## Which biaxial strain in the (11-20) plane gives Tl9Sb2AsS9 (P3m1) the desired minimum direct gap

We ask at which biaxial strain in the (11-20) plane the minimum direct gap of Tl9Sb2AsS9 (P3m1) reaches 2.22 eV, within 0.01 eV. HSE06@PBE calculations in GPAW 26.7.0 answer this. The structures come from an earlier relaxation with PBE. Calculations are available only at 0, +1, +2 and +3 %.

At 0 %, the result is 2.10 eV.
The search began at an end of the available settings. That result falls short of the target. The next candidate is +2 %, on the only side left. It yields 2.18 eV.
A straight line through the last two runs reaches the target at about +3.0 %. The nearest available setting is +3 %. It gives 2.22 eV.
This is within the tolerance of the target, so the search stops.